We look for the pressure that brings the lattice parameter a of SrS (rock salt) to 5.9472 Å (tolerance 0.0070 Å), using r2SCAN in VASP. Runs are possible only at 0, 1.5, 3 and 4.5 GPa.

The first try uses 0 GPa and yields 6.0466 Å. With the value too high, the search turns to 1.5 GPa, because pressure usually shortens the lattice parameters. The run gives 5.9924 Å. A straight line through the last two results puts the target at roughly 2.8 GPa. At 3 GPa, the nearest setting available, the value is 5.9442 Å. With this result inside the tolerance, the search ends. It takes three runs in all.